Task: find the pressure at which the Fermi velocity of ZrWN2 (P4/mmm) reaches 6.018 ×10⁵ m/s within 0.005 ×10⁵ m/s, using PBE calculations in VASP. Runs can be made at 0, 1.5, 3 and 4.5 GPa only.

The first run, at 0 GPa, gives 5.947 ×10⁵ m/s. With the extreme setting the value is too low, which leaves settings on one side only. 3 GPa comes next and gives 6.019 ×10⁵ m/s. This matches 6.018 ×10⁵ m/s within the tolerance. The search ends after two runs.